Dependence of the lattice parameter a of MoSiC2 (P-4m2) on pressure

At which pressure does the lattice parameter a of MoSiC2 (P-4m2) reach 3.0904 Å, within 0.0020 Å? AM05 calculations in Quantum ESPRESSO are used to find out. Runs are available only at 0, 2.5, 5 and 7.5 GPa.

The search starts at 0 GPa, where the value is 3.1175 Å. The current value is too high, and pressure usually shortens the lattice parameters. This points to 5 GPa as the next setting. It gives 3.0907 Å. The value falls inside the tolerance, and the search ends here.